**The biaxial strain in the (001) plane at which ZrSiO4 (I4_1/amd) reaches a given minimum direct gap**

This part of the data set asks at which biaxial strain in the (001) plane the minimum direct gap of ZrSiO4 (I4_1/amd) reaches 4.60 eV, within 0.02 eV. The answer comes from calculations with LDA in SIESTA 5.4.2. The crystal structures had been relaxed with PBEsol before these calculations were made. The data set contains runs for -1.5, -0.75, 0, +0.75 and +1.5 %, and for no other settings.

Starting at 0 %, the calculation gives 4.80 eV. The value is above the target, and a single run does not show the direction to take. A second run at +0.75 % gives 4.69 eV. Drawing a straight line through the last two results puts the target near +1.36 %. The closest setting that can be used is +1.5 %, and it gives 4.59 eV. That lies close enough to the target of 4.60 eV, so no further runs are needed.